This search identifies, among 16 crystals of space group R3m, a crystal whose maximum zone-centre phonon frequency without LO shift equals 850 cm⁻¹ within 30 cm⁻¹, calculating one candidate at a time (PBEsol, VASP 6.6.1). Earlier calculations give the mean nearest-neighbour distance of each candidate:

| candidate | mean nearest-neighbour distance (Å) |
|---|---|
| CdPb3Te2Se2 | 3.026 |
| GeSnTeS | 2.791 |
| Al4InN5 | 1.907 |
| SiGe3 | 2.411 |
| AlGa4Sb5 | 2.648 |
| ZnCd3Te3Se | 2.679 |
| MgSc2O4 | 2.015 |
| GePbTeSe | 2.912 |
| Al4P3N | 2.186 |
| AlGaB2N4 | 1.658 |
| Ge4SnTe2S3 | 2.709 |
| TiSi4C5 | 1.902 |
| GaInAs2 | 2.500 |
| In2Ni3PBr | 2.328 |
| RuWN | 2.138 |
| NaAsSe2 | 2.773 |

Earlier results show that crystals of space group R3m with a larger mean nearest-neighbour distance mostly have a lower maximum zone-centre phonon frequency without LO shift. The selection follows this trend.

For CdPb3Te2Se2, the first candidate, the maximum zone-centre phonon frequency without LO shift is 141 cm⁻¹.

The value is too low. MgSc2O4, with a smaller mean nearest-neighbour distance (2.015 Å), gives 650 cm⁻¹.

This is too low, so a crystal with a smaller mean nearest-neighbour distance follows: AlGaB2N4 (1.658 Å), giving 1170 cm⁻¹.

From a straight line through the last two points, the target lies at a mean nearest-neighbour distance near 1.878 Å. We calculate TiSi4C5 (1.902 Å) and obtain 882 cm⁻¹.

The linear estimate is a mean nearest-neighbour distance of about 1.929 Å. Al4InN5, whose mean nearest-neighbour distance is 1.907 Å, comes nearest and gives 840 cm⁻¹.

This is the crystal sought, found after five runs.